### Search for the pressure that gives Cu3AsP (P-6m2) a target density

At which pressure does Cu3AsP (P-6m2) have a density of 5.97 g/cm³? A deviation of up to 0.02 g/cm³ is accepted. The search uses PBEsol calculations run in VASP. Only the settings 0, 2, 4 and 8 GPa are available for runs.

A first run at 0 GPa gives 5.87 g/cm³. The last result was too low. It follows from physics that pressure raises the density. The search accordingly proceeds to 2 GPa. The run gives 5.98 g/cm³. The condition is fulfilled. No further runs are needed.